We search for the biaxial strain in the (001) plane that brings the mean nearest-neighbour distance of Ga2SbAs (Pmm2) to 2.558 Å within 0.001 Å, using MACE-MPA-0 in MACE. Runs are available at -1, 0, +1 and +2 % and at no other setting.

A first calculation at +1 % gives 2.556 Å.

With the value too low, the study turns to the side that the physics favours, because stretching a crystal usually moves its atoms apart. It runs +2 % and obtains 2.561 Å.

Settings +1 % and +2 % are neighbours, and their results enclose the target of 2.558 Å. Neither result lies within the tolerance, so the search stops without a match. The nearest result belongs to +1 % (2.556 Å), and a straight line between the two reaches 2.558 Å at roughly +1.4 %.